This search looks for the biaxial strain in the (001) plane at which ZnCd2HgS4 (Pm) has an in-plane stress of -2.2 GPa, within 0.2 GPa. Each run uses SevenNet-l3i5+D3(BJ) in SevenNet. Runs are available only at -3, -1.5, +1.5 and +3 %.

The first setting is +3 %. It gives 2.2 GPa. The last result was too high. The next setting was chosen on the side indicated by a known effect. That effect is that more stretching needs more tensile stress. With -1.5 %, the value is -1.1 GPa.

From a straight line through the last two runs, the target lies at about -3.0 %. At -3 %, the nearest setting, the result is -2.3 GPa. This is within the tolerance of the target, so the search stops.